The task was to find the biaxial strain in the (0001) plane at which the maximum zone-centre phonon frequency without LO shift of GaInAsP (P3m1) reached 330.1 cm⁻¹, within 0.8 cm⁻¹. This was answered with calculations using LDA in CP2K. The available settings were -2.4, -1.2, 0, +1.2 and +2.4 %, and no runs were made at other values.

We started at −1.2 %, which gave 331.7 cm⁻¹. This came out too high, but one run alone did not show the direction, so a second run followed at +1.2 %, giving 324.0 cm⁻¹.

Because the runs at −1.2 % and +1.2 % lay on either side of the target, the calculation was repeated at 0 %, between them, giving 327.8 cm⁻¹. No setting met the requirement. The neighbouring settings −1.2 % and 0 % gave results on either side of 330.1 cm⁻¹, and both were outside the tolerance. −1.2 % came closest, at 331.7 cm⁻¹, and linear interpolation placed the target at roughly −0.7 %.

For reference, the runs described above are given below in the order in which they were performed.

```
strain (%)  max. phonon at Γ, no LO shift (cm⁻¹)
−1.2                                       331.7
1.2                                        324.0
0                                          327.8
```